For 12 films that contain sulfur, the question is which one reaches a surface energy of 0.423 J/m² within 0.020 J/m². One candidate after another is calculated with r2SCAN+rVV10, using the unnamed plane-wave code. Values of the mean nearest-neighbour distance, taken from earlier calculations, are shown for every candidate in the table.

| candidate | crystal structure | film | mean nearest-neighbour distance (Å) |
|---|---|---|---|
| InTlS2(100) | I4/mcm | 15.5 Å | 2.69 |
| CuSbS2(100) | Pnma | 9.0 Å | 2.33 |
| ZnS(11-20) | wurtzite | 7.7 Å | 2.27 |
| Li3PS4(100) | I-42m | 8.3 Å | 2.15 |
| CdPbSeS(11-20) | R3m | 10.4 Å | 2.61 |
| CdS(10-10) | wurtzite | 10.7 Å | 2.48 |
| Cu2GeTeS2(100) | Imm2 | 7.8 Å | 2.28 |
| PdS2(010) | Pbca | 11.2 Å | 2.15 |
| SnPbSeS(11-20) | R3m | 8.5 Å | 2.69 |
| MgCdS2(11-20) | P3m1 | 10.2 Å | 2.43 |
| Bi2SO2(100) | Pnnm | 7.6 Å | 2.27 |
| AlCu2BS4(100) | I-4 | 7.6 Å | 2.02 |

Previous results show a trend within films that contain sulfur: a larger mean nearest-neighbour distance mostly goes with a lower surface energy. The search uses this to choose.

1. For the first candidate, Bi2SO2(100), the surface energy comes out as 0.736 J/m².
2. Since the result exceeds the target, the next candidate is CdS(10-10), with a larger mean nearest-neighbour distance of 2.48 Å. Its result is 0.529 J/m².
3. According to a linear estimate from the last two results, the target corresponds to a mean nearest-neighbour distance of about 2.59 Å. The nearest remaining candidate is CdPbSeS(11-20), at 2.61 Å, which yields 0.410 J/m².

This crystal is therefore the one sought, and the search ends.